### Finding the biaxial strain in the (001) plane at which GaInAg2Te4 (Ama2) reaches a target density

For GaInAg2Te4 (Ama2), the question was which biaxial strain in the (001) plane would bring the density to 5.604 g/cm³, within 0.007 g/cm³. Runs with PBE in VASP 6.6.1 were made to settle it. Calculations were limited to the settings -2, -1, 0, +1 and +2 %.

We began at 0 % and obtained 5.617 g/cm³.

At this stage the value was too high. It is known that stretching a crystal usually lowers its density. The search therefore continued with +1 %, and the result was 5.583 g/cm³.

The search stopped at the neighbouring settings 0 % and +1 %. Their results enclosed the target of 5.604 g/cm³, yet neither came within the tolerance. Of the two, 0 % came closer, giving 5.617 g/cm³. Interpolating in a straight line gave an estimate of about +0.4 %.